## The ionisation energy of sheets that contain bromine: selecting a candidate with a desired value

The search covers 10 sheets that contain bromine, of which one with an ionisation energy of 7.255 eV, to within 0.080 eV, is required. Each candidate is calculated individually with r2SCAN+rVV10 in the unnamed code.

For each candidate, the band gap has been determined in earlier calculations. These values are collected below.

<table>
<tr><th>candidate</th><th>form</th><th>band gap (eV)</th></tr>
<tr><td>LiBiBr2Cl2</td><td>3 layers</td><td>3.036</td></tr>
<tr><td>HfBrN</td><td>3 layers</td><td>2.516</td></tr>
<tr><td>AlBr3</td><td>2 layers</td><td>4.428</td></tr>
<tr><td>PbIBr</td><td>single layer</td><td>2.819</td></tr>
<tr><td>GeSnI2Br2</td><td>single layer</td><td>1.883</td></tr>
<tr><td>NiBr2</td><td>3 layers</td><td>1.705</td></tr>
<tr><td>CrSBr</td><td>single layer</td><td>1.124</td></tr>
<tr><td>CrBr2</td><td>4 layers</td><td>0.807</td></tr>
<tr><td>MoTe4Br</td><td>single layer</td><td>1.254</td></tr>
<tr><td>PbBr2</td><td>single layer</td><td>3.206</td></tr>
</table>

Earlier results for sheets that contain bromine show that those with a larger band gap mostly have a higher ionisation energy, and this guides the choice of candidates.

1. The first candidate is CrSBr, for which the ionisation energy comes out as 6.552 eV.
2. To raise the result, the search moves to a larger band gap, selecting HfBrN (2.516 eV). The value obtained is 6.388 eV.
3. Against the expected tendency, HfBrN lies further from the target than before. The band gap evidently does not determine the outcome on its own, and the search proceeds. To raise the result, the search moves to a larger band gap, selecting PbBr2 (3.206 eV). The value obtained is 7.267 eV.

With this value, the crystal meets the target of 7.255 eV and the search is complete after three runs.